Among 9 crystals that contain molybdenum, we looked for a crystal whose Debye temperature came to 675.92 K, to within 10.00 K, running MACE-MPA-0 in MACE 0.3.16 for one candidate at a time. This was the mean atomic mass we already knew for each candidate:

\begin{tabular}{lrr}
\hline
candidate & structure & mean atomic mass (u) \\
\hline
TiMoN2 & Pmm2 & 42.96 \\
Ta2MoN3 & P-6 & 83.31 \\
MoC & WC type & 53.98 \\
ZrVMoSi6 & P2 & 45.18 \\
TiAlMoC & P6\_3mc & 45.70 \\
Cr2WMoSi8 & P-1 & 50.71 \\
Ta2Co11NiMo2 & Amm2 & 78.80 \\
Zr2HfMoC2N2 & Cm & 63.62 \\
Zr2HfMoS8 & C2/m & 59.45 \\
\hline
\end{tabular}

We relied on a trend from earlier results for crystals that contain molybdenum: a higher mean atomic mass mostly came with a lower Debye temperature. Our first calculation was for Zr2HfMoC2N2 and gave a Debye temperature of 483.70 K. Since the result was below the target, we moved to a lower mean atomic mass and took ZrVMoSi6 (45.18 u), which gave 655.88 K. From the last two results, a straight line gave about 43.03 u as the mean atomic mass to aim for. Among the remaining crystals TiMoN2 was closest, at 42.96 u, and it gave 702.71 K. So this is where the search ended. From the results so far and the rule we followed, the crystal we wanted should have had a mean atomic mass between 42.96 u and 45.18 u, but none of the untried candidates fell in that range. The closest we got was ZrVMoSi6, at 655.88 K, and that was after three runs.